At what biaxial strain in the (0001) plane is the electron mean free path at 300 K of Zn (hcp) 12.83 nm, to within 0.20 nm? We find out with r2SCAN calculations in the unnamed plane-wave code. Runs are possible only at -1, 0, +1 and +2 %.

The first try uses 0 % and yields 9.86 nm. The value lies below the target, and a single point gives no direction. We therefore try +1 % and get 11.06 nm.

The linear estimate from the last two runs is about +2.5 %. We run at +2 %, the closest available setting, and get 12.79 nm. With this result inside the tolerance, the search ends. It takes three runs in all.